Finding the pressure that gives MnNi (Amm2) a target lattice parameter b

At which pressure does the lattice parameter b of MnNi (Amm2) reach 2.471 Å, within 0.004 Å? I answer this with rev-vdW-DF2 calculations in VASP. My calculations cover 0, 5, 10 and 15 GPa and nothing else.

Starting at 0 GPa, I get 2.528 Å. The last result was too high. Since pressure usually shortens the lattice parameters, the target lies toward 5 GPa, and that run gave 2.496 Å. A linear estimate from the last two runs puts the target near 8.9 GPa, so I run at 10 GPa, the closest available setting. It gives 2.471 Å. With this, the search is done. The result is within the tolerance, and it took three runs.